## Searching crystals of four elements for a target formation energy

Target: a formation energy of −0.4632 eV/atom, within 0.1000 eV/atom. Candidates: 15 crystals of four elements. I calculate them one by one with SevenNet-0, in SevenNet.

Each candidate's volume per atom, taken from earlier calculations, is shown below.

| candidate | structure | volume per atom (Å³) |
|---|---|---|
| Zn4GaInO7 | P6_3/mmc | 12.32 |
| MgRuBiP | R3m | 22.47 |
| ZrW2MoN4 | P2/m | 10.60 |
| BaMgFeH6 | F-43m | 10.79 |
| CaMg2CdSe4 | Cm | 29.77 |
| ZnCdTeSe | R3m | 29.68 |
| Y2TiAlO6 | Fm-3m | 11.01 |
| Li8SiGeO8 | Amm2 | 9.65 |
| HfCo2NiSi4 | Pm | 13.27 |
| Co4PdPt2Ir | P2/m | 13.44 |
| Pb4Te2SeS | C2/m | 31.95 |
| Mg4ZnCdO6 | C2/m | 10.44 |
| ZrTiNbO6 | P3m1 | 10.48 |
| MgCd4HgSe6 | Cm | 29.64 |
| ZrHf2TiN4 | R3m | 11.32 |

Among crystals of four elements, a larger volume per atom has mostly gone with a higher formation energy in earlier results. This guides my choice. First candidate: Mg4ZnCdO6. Result: −2.1807 eV/atom. That is below the target. Next is MgRuBiP, with a larger volume per atom of 22.47 Å³. Result: −0.1475 eV/atom. The result is above the target, so the next pick has a smaller volume per atom. That is Co4PdPt2Ir, with 13.44 Å³, and it gives 0.0131 eV/atom. Co4PdPt2Ir went the wrong way, contrary to the rule of thumb. The volume per atom does not decide everything. The search goes on. To bring the value down, a crystal with a smaller volume per atom is chosen. This is ZrW2MoN4 (10.60 Å³), which gives −0.5976 eV/atom. A straight line through the last two results puts the target at a volume per atom of about 11.23 Å³. Of those left, ZrHf2TiN4 comes nearest, at 11.32 Å³. It gives −1.7635 eV/atom. The rule of thumb fails for ZrHf2TiN4: its result moved away from the target. The volume per atom alone is not enough. I continue. Since the last value falls short of the target, a candidate with a larger volume per atom is chosen. HfCo2NiSi4 (13.27 Å³) gives −0.4679 eV/atom. This crystal meets the target. Done after six runs.